The lattice parameter b of MgCdSn2Se4 (Cmmm) depends on the share of Se replaced by Cl. We look for the share of Se replaced by Cl at which it equals 11.8670 Å, within 0.0200 Å. All runs use PBE in VASP. The allowed settings are 0, 6.25, 12.5 and 25 %, and no others.

We begin at 0 %. The result is 11.7161 Å.

A first result below the target at the outermost setting leaves only one direction open. The search therefore turns to 12.5 % and finds 11.9155 Å.

The results at 0 % and 12.5 % bracket the target. The next run is at 6.25 %, between the two. This gives 11.8625 Å.

The tolerance is met. The search took three runs.

All runs from this exercise are collected in the following table. The order is the order of calculation.

```
share replaced (%)    b (Å)
0                   11.7161
12.5                11.9155
6.25                11.8625
```